Here the task is to find which pressure gives SrMgZrHfO6 (Pmm2) a lattice parameter c of 4.129 Å, within 0.003 Å, and PET-MAD-S 1.6 calculations in UPET do the work. Keep in mind, though, that runs are possible at 0, 2, 4 and 8 GPa and nowhere in between.

The first run is at 0 GPa, and it comes out at 4.199 Å. What we have so far is too high. Physics helps here: pressure usually shortens the lattice parameters. Following that, the next setting is 2 GPa, and it gives 4.177 Å.

Following a straight line through the last two results lands us near 6.4 GPa. Running at the closest setting, 8 GPa, we get 4.131 Å. So we have hit the target of 4.129 Å within the tolerance, and it took three runs in total.

If you want the whole sequence at a glance, every run so far is in the table below, in the order it was made.

```
pressure (GPa)  c (Å)
0               4.199
2               4.177
8               4.131
```